### Finding the share of Hf replaced by V that gives Hf4CN (Cmmm) a target lattice parameter a

The goal is the share of Hf replaced by V that brings the lattice parameter a of Hf4CN (Cmmm) to 7.381 Å, within 0.020 Å. We calculate with PBE in Quantum ESPRESSO. For this question, the data set offers runs at 0, 6.25, 12.5 and 25 % and nowhere else.

The first run, at 25 %, gives 7.132 Å.

A value that is too low at the outermost setting leaves only one direction open. The search therefore tries 12.5 % next and obtains 7.388 Å. The target, 7.381 Å, is reached within the tolerance, and the search stops.